Search among crystals that contain gallium for a given effective electron mass

Candidates are 8 crystals that contain gallium. Want effective electron mass at 0.32 mₑ, within 0.01 mₑ. PBEsol in the unnamed code, one at a time. Earlier calculations give the minimum direct gap of each candidate. They are listed below.

```
candidate	minimum direct gap (eV)
GaInC3N6 (R3c)	2.0
Y4AlGaIn4N10 (Pm)	1.6
GaInN2 (Pmn2_1)	0.3
AlGa7N8 (Cm)	2.1
Sc2GaInO6 (P-6m2)	2.6
NaMgGaO3 (C2/c)	2.3
Li2ScGaO4 (C2/m)	3.9
Sc3GaN4 (R-3m)	1.5
```

Earlier results on crystals that contain gallium: minimum direct gap and effective electron mass mostly rise together. A larger minimum direct gap usually means a larger effective electron mass. This guides which candidate to try. Started with Y4AlGaIn4N10. Got 0.19 mₑ. This is below the target, so a crystal with a larger minimum direct gap is next: AlGa7N8, with 2.1 eV. It gives 0.19 mₑ. Too low a result points to a larger minimum direct gap, and Sc2GaInO6, at 2.6 eV, is calculated next, yielding 0.39 mₑ. From the last two results, a straight line points to a minimum direct gap of about 2.4 eV. Ran NaMgGaO3 (2.3 eV): 0.32 mₑ. So this crystal meets the target of 0.32 mₑ. Search finished after four runs.